Question: which of the 10 crystals of space group P6_3/mmc has a mean nearest-neighbour distance of 2.9100 Å, within 0.0300 Å? I calculate the mean nearest-neighbour distance with PET-OMat-S in UPET 0.3.1, one candidate at a time. Known mean atomic mass of each candidate:

```
candidate	mean atomic mass (u)
TaPbTe3	154.19
V3Ge	56.36
Ta3Al3C5	62.17
NiAs	66.81
Mn3Ge	59.36
LaCuPb	136.55
Hf2ZnC	108.59
Nb2GaC	66.89
GaSiN2	31.46
Na2Pt	80.35
```

In earlier results for crystals of space group P6_3/mmc, mean atomic masses and mean nearest-neighbour distances mostly rise together, a higher mean atomic mass with a larger mean nearest-neighbour distance. That guides which candidate I try.

First candidate: Nb2GaC. Its mean nearest-neighbour distance comes out as 2.3592 Å.

Since the value is too low, I pick Hf2ZnC, whose mean atomic mass is higher at 108.59 u. Result: 2.4457 Å.

Below target, so I go to TaPbTe3, with a higher mean atomic mass of 154.19 u, and get 2.9655 Å.

The linear estimate from the last two results is a mean atomic mass of roughly 149.32 u. The closest remaining candidate is LaCuPb, at 136.55 u. Result: 2.9391 Å.

This is the crystal I was looking for, and the search ends after four runs.